Finding the strain along [111] under uniaxial stress that gives InTe (rock salt) a chosen uniaxial stress

Here we search for the strain along [111] under uniaxial stress that brings the uniaxial stress of InTe (rock salt) to -0.381 GPa, to within 0.090 GPa. Each trial is a calculation with r2SCAN-L in VASP. Only -2.4, -1.2, +1.2 and +2.4 % are available as settings for the runs, and any answer must be chosen from among them.

Our first calculation, at +2.4 %, yields 1.040 GPa. Since the result so far is too high and since more stretching needs more tensile stress, the sensible next step is -1.2 %. Running it gives -0.433 GPa. This is close enough to -0.381 GPa to count as a match, so no further runs are needed. In total we made two runs. Between the runs, the value would pass through exactly -0.381 GPa at about -1.07 %, according to interpolation.